### Tuning the volume per atom of InBN2 (P-4m2) through the strain along [001] under uniaxial stress

The volume per atom of InBN2 (P-4m2) should come to 9.86 Å³, within 0.01 Å³. The question is which strain along [001] under uniaxial stress achieves this, and PBEsol calculations in VASP settle it. The calculations could be run only at -1.5, 0, +1.5 and +3 %.

The search begins at 0 %, which gives 9.91 Å³. So far the value is too high. Physics tells us that stretching a crystal usually gives it more volume. That points the search toward -1.5 %. The run there gives 9.86 Å³. It lies within the tolerance of the target. No further run is needed.